A target Young's modulus among crystals of three elements

We seek, among 12 crystals of three elements, a crystal whose Young's modulus equals 70.4 GPa to within 10.0 GPa. Each candidate is computed in turn with PET-OMat-S in UPET 0.3.1.

Previously calculated values of the mean nearest-neighbour distance for all candidates are collected in the table that follows.

| candidate | structure | mean nearest-neighbour distance (Å) |
|---|---|---|
| TiAlO3 | R3c | 1.916 |
| CoNiCu2 | Imm2 | 2.484 |
| W2PN3 | Cm | 1.740 |
| Ti4CN3 | I4/mmm | 2.120 |
| TaVP2 | P4/mmm | 2.494 |
| AlGa5N6 | Pm | 1.944 |
| Nb2Ru3N5 | R-3m | 2.134 |
| Zr2W2C3 | R3m | 2.196 |
| Be4CdSe5 | I-4m2 | 2.297 |
| TiNbAl6 | C2/m | 2.711 |
| KPd2As2 | P4/mmm | 2.739 |
| Fe2TeSe | R-3m | 2.460 |

The choice of candidates relies on a trend from earlier results for crystals of three elements: a larger mean nearest-neighbour distance mostly goes with a lower Young's modulus. The first candidate, Fe2TeSe, gives a Young's modulus of 122.4 GPa. A larger mean nearest-neighbour distance is needed, and TiNbAl6 (2.711 Å) is calculated next, returning 205.6 GPa. The result for TiNbAl6 moved away from the target, against the rule of thumb, so mean nearest-neighbour distance is not the only factor. The search continues. Next is KPd2As2, whose mean nearest-neighbour distance of 2.739 Å is larger. Its result is 75.8 GPa. This crystal is the one sought, and the search ends after three runs.